I wanted to know at which biaxial strain in the (001) plane the effective electron mass of ZrHf3Se2S6 (Pm) reaches 0.645 mₑ, within 0.006 mₑ. I answered this with calculations using r2SCAN+rVV10 in VASP 6.6.1. I had relaxed the crystal structures with PBE+D3(BJ) before these calculations. My runs can be set up at 0, +1.5, +3 and +4.5 % and nowhere else.

At 0 %, the first run gives 0.506 mₑ. The first run was at an extreme setting and gave a value that was too low. Only settings on one side of it remain, so I continued with +3 %, which gives 0.628 mₑ. The change went the right way but fell short. Going further, to +4.5 %, gives 0.660 mₑ. The target of 0.645 mₑ lies between the results for +3 % and +4.5 %, two neighbouring settings, but neither result is within the tolerance. The closer of the two is +4.5 %, with 0.660 mₑ. A straight line between the two results reaches 0.645 mₑ at about +3.8 %.